Out of 10 crystals that contain tin we seek one whose Sommerfeld coefficient is 2.23 mJ/(K²·mol of atoms) to within 0.10 mJ/(K²·mol of atoms), computing the Sommerfeld coefficient for one candidate at a time with PBEsol+DMFT in w2dynamics. Structural relaxation was not part of these runs. It had been done before, with r2SCAN. The calculations assume a paramagnet at 600 K. Earlier calculations give the maximum instantaneous d-shell moment for every candidate, as the following table shows.

```
candidate,max. instantaneous moment of a d shell (μB)
Nb6InSn (Pm-3),1.751
CuAuPdSn2 (P3m1),0.675
Ni4AgSn2Sb (I4/mmm),0.942
Zr6NiSn2 (P-62m),1.074
Nb6AlSn (Pm-3),1.745
Ni2CuSn3 (R-3c),0.968
GaNi4Sn2Sb (I4/mmm),0.956
Ni3Sn (Cu3Au type),0.986
Ga4Co6GeSn3 (C2),1.379
TiSn (NiAs type),1.601
```

Earlier results for crystals that contain tin show that those with a larger maximum instantaneous d-shell moment mostly have a larger Sommerfeld coefficient. This guides the choice of the next candidate. We start with GaNi4Sn2Sb. Its Sommerfeld coefficient comes out as 2.00 mJ/(K²·mol of atoms). The value is too low. We move to a larger maximum instantaneous d-shell moment and take Ni3Sn (0.986 μB), which gives 2.28 mJ/(K²·mol of atoms). The result matches the target of 2.23 mJ/(K²·mol of atoms) within the tolerance, and this crystal is the one sought. The search ends after two runs.